Which biaxial strain in the (110) plane brings the in-plane stress of FeCo6Pt (P4/mmm) to 3.115 GPa, within 0.400 GPa? Calculations with EAM in LAMMPS 22 Jul 2025 can answer this. The available settings are limited to -1.5, -0.75, +0.75 and +1.5 %, so the answer has to be taken from among these.

At −0.75 %, the calculation gives −1.904 GPa. Because more stretching needs more tensile stress, and the current value is too low, the appropriate next step is +1.5 %. The run there gives 3.806 GPa. The results at −0.75 % and +1.5 % are on either side of the target. A run at +0.75 %, in between, gave 1.924 GPa. Neither +0.75 % nor +1.5 % gives a result within the tolerance, although the target of 3.115 GPa lies between their results and the two are neighbouring settings. The search therefore ends with no match. The better of the two is +1.5 %, at 3.806 GPa, and a straight line between the results would meet the target near +1.22 %.